Control of the lattice parameter c of TaNb3AsP3 (Cm) through the pressure

The aim was a lattice parameter c of 6.6926 Å for TaNb3AsP3 (Cm), within 0.0070 Å, by varying the pressure. Calculations used PET-OMat-S in UPET 0.3.1. Only 0, 5, 10, 15 and 20 GPa are available as settings for the runs.

We started at 0 GPa. This gives 6.7752 Å. The current result is too high. Because pressure usually shortens the lattice parameters, the search moved to 10 GPa, which gave 6.6920 Å. This is within the tolerance, and the search ends. By interpolation, the value would be exactly 6.6926 Å at about 9.93 GPa.